**Screening crystals that contain titanium for a wanted maximum atomic spin moment**

Goal: among 11 crystals that contain titanium, find one whose maximum atomic spin moment is 0.98 μB, allowing 0.03 μB either way. We run r2SCAN in VASP 6.6.1 for one candidate at a time. The structures used here come from an earlier relaxation with PBE+D3(BJ). For each candidate, the density of states near the Fermi level is already known from earlier calculations:

```
candidate  structure  DOS within 0.2 eV of the Fermi level (states/eV per atom)
TiWTe2S2       P-6m2                                                       0.62
TiPS3            R-3                                                       0.24
TiReS4         P-6m2                                                       0.48
TiReSe2S2      P-6m2                                                       0.51
Ti2VSe2S4       P3m1                                                       0.27
TiReSe3S        P3m1                                                       0.48
TiPtTe4         P2/m                                                       0.45
TiWTeS3         P3m1                                                       0.42
TiBr3            R-3                                                       0.72
TiPSe3           R-3                                                       0.30
TiPTe3           R-3                                                       0.35
```

The choice is guided by a trend seen in earlier results for crystals that contain titanium: the ones with a higher density of states near the Fermi level mostly have a smaller maximum atomic spin moment.

1. The first candidate, TiBr3, gives 0.92 μB.
2. Too low, so the next candidate should have a lower density of states near the Fermi level. We take TiWTe2S2 (0.62 states/eV per atom) and get 0.19 μB.
3. TiWTe2S2 does not follow the rule of thumb: its result moved away from the target. So the density of states near the Fermi level is not everything, and we continue. To bring the value up, we choose a crystal with a lower density of states near the Fermi level, namely Ti2VSe2S4 (0.27 states/eV per atom). The result is 1.24 μB.
4. A straight line through the last two results puts the target at a density of states near the Fermi level of about 0.36 states/eV per atom. Of the candidates left, TiPTe3 comes nearest (0.35 states/eV per atom), and it gives 0.96 μB.

The result falls inside the tolerance, so this crystal is the one we were after.